# Picking a crystal from crystals of space group Cm that contain selenium by its formation energy

Among 12 crystals of space group Cm that contain selenium, the search looks for one whose formation energy comes to -0.256 eV/atom, give or take 0.020 eV/atom, calculating candidates one by one with rVV10 in the unnamed code. For every candidate, the mean atomic mass is known in advance and given in the following table.

| candidate | mean atomic mass (u) |
|---|---|
| AlGa2Au3Se3S3 | 91 |
| Ga2SeS | 63 |
| Ge4TeSe2S | 76 |
| WPbSe2S2 | 102 |
| WMo3Se4S4 | 76 |
| ReMo3Se2S6 | 69 |
| HfVPd3Se10 | 89 |
| Cd3Sn3Te3SeS2 | 102 |
| Bi3SbTe5Se | 147 |
| Ga4Te2SeS | 81 |
| BiSb3Te2Se4 | 115 |
| AlGa2Tl3Se3S3 | 93 |

Past results for crystals of space group Cm that contain selenium suggest that a higher mean atomic mass mostly comes with a higher formation energy. The search leans on that tendency when picking candidates.

1. The search starts with HfVPd3Se10, which gives -0.485 eV/atom.
2. That is too low, so the next candidate should have a higher mean atomic mass: BiSb3Te2Se4, with 115 u. It gives -0.244 eV/atom.

This result is close enough to the target of -0.256 eV/atom, which makes this crystal the one sought.